The goal is to find the biaxial strain in the (001) plane at which the mean nearest-neighbour distance of Li2AlGaO4 (Pc) comes to 1.854 Å, give or take 0.001 Å. The tool for this is MACE-MPA-0+D3(BJ), run in MACE 0.3.16. Runs were possible at a fixed set of values, namely 0, +1, +2 and +3 %.

We start at 0 %. The result is 1.847 Å. A known effect guides the next step: stretching a crystal usually moves its atoms apart. The value so far is too low. So the search moves to +2 %. That run gives 1.859 Å. Drawing a straight line through the last two results points to about +1.2 %. The closest setting we can use is +1 %. It gives 1.853 Å. This result is close enough to the target of 1.854 Å. The search is over after three runs.